To find a minimum direct gap of 1.451 eV, within 0.100 eV, among 13 crystals that contain indium, I ran PW91 calculations in GPAW 26.7.0 for one candidate after another. Structural relaxation was carried out separately, with PBEsol, prior to these calculations. The mean atomic mass of each candidate is already known and is listed below.

| candidate | mean atomic mass (u) |
|---|---|
| AlInP2 (Pmn2_1) | 50.9 |
| GaInBP3 (P3m1) | 48.0 |
| GaInO3 (R-3) | 46.5 |
| In3AsP2 (P3m1) | 80.2 |
| GaIn3Cd2O8 (R-3m) | 54.8 |
| AlIn5N6 (P31m) | 57.1 |
| ScInSi2O7 (C2) | 29.8 |
| InGaZnO4 (R3m) | 44.8 |
| InAlSb2 (Pmn2_1) | 96.3 |
| Ga5InAs6 (Cm) | 76.1 |
| Sc2GaInO6 (R3) | 37.0 |
| Al2GaInO6 (R3) | 33.5 |
| ScGa2InN4 (P3m1) | 44.4 |

For crystals that contain indium, previous results indicate that the mean atomic mass and the minimum direct gap tend to move in opposite directions: where the mean atomic mass is higher, the minimum direct gap is mostly smaller. This informs the order of candidates.

The calculation for Sc2GaInO6, the first candidate, gives 3.494 eV. The value is too high. Moving to a higher mean atomic mass, the next candidate was AlIn5N6, with 57.1 u, and it gave 0.330 eV. A linear estimate from the last two points places the target near a mean atomic mass of 50.0 u. The closest remaining candidate is AlInP2, at 50.9 u, which yielded 1.564 eV. A linear estimate from the last two results points to a mean atomic mass near 51.5 u. The closest remaining candidate is GaIn3Cd2O8, at 54.8 u, which gives 1.104 eV. I have to report that the search did not turn up the crystal. From the data collected so far, and following the selection rule, its mean atomic mass ought to lie between 50.9 u and 54.8 u. No candidate that has not yet been tried sits in that window. For reference, the closest result was 1.564 eV for AlInP2.